For GaP (R-3m), the biaxial strain in the (10-10) plane is sought at which the density equals 4.334 g/cm³ to within 0.007 g/cm³. The runs are done with LDA in SIESTA. The available settings are limited to -2.4, -1.6, -0.8 and 0 %.

The run at 0 % comes first and gives 4.189 g/cm³. So far the value was too low. The next setting, −0.8 %, lies on the side indicated by the fact that stretching a crystal usually lowers its density. Its result was 4.238 g/cm³. A linear estimate from the last two results puts the target near −2.37 %. The closest setting is −2.4 %, which gives 4.338 g/cm³. The value is close enough to the target, so no further run is needed. The search took three runs.

The table below lists all runs described above, in the order in which they were made.

| strain (%) | density (g/cm³) |
|---|---|
| 0 | 4.189 |
| −0.8 | 4.238 |
| −2.4 | 4.338 |